## Crystals of space group I4/m: finding a match for a target maximum zone-centre phonon frequency without LO shift

Out of 11 crystals of space group I4/m, which one has a maximum zone-centre phonon frequency without LO shift of 888.53 cm⁻¹, within 5.00 cm⁻¹? We calculate maximum zone-centre phonon frequency without LO shift one candidate at a time with MACE-MPA-0+D3(BJ) in MACE 0.3.16. For each candidate, the volume per atom is already known from earlier calculations, as shown in the table.

```
candidate  volume per atom (Å³)
Sr2VBiO6                  13.97
Sr2HfTiO6                 12.84
Sr2BiAsO6                 13.84
Sr2ZrHfO6                 13.93
K4IrO4                    17.98
Mg2ZrSnO6                 12.38
Sr2ZrSnO6                 13.77
Sr2HfSnO6                 13.51
ScTaPb2O6                 13.50
Sr2TiPbO6                 13.43
Sr2TaBiO6                 14.98
```

Looking at earlier results for crystals of space group I4/m, we see that a larger volume per atom usually comes with a lower maximum zone-centre phonon frequency without LO shift. That tells us where to look.

First up is Sr2BiAsO6: 701.27 cm⁻¹.

This is too low. A crystal with a smaller volume per atom is next. This is Mg2ZrSnO6, with a volume per atom of 12.38 Å³. It gives 885.26 cm⁻¹.

This one meets the target of 888.53 cm⁻¹ within the tolerance, which makes it the crystal we were after.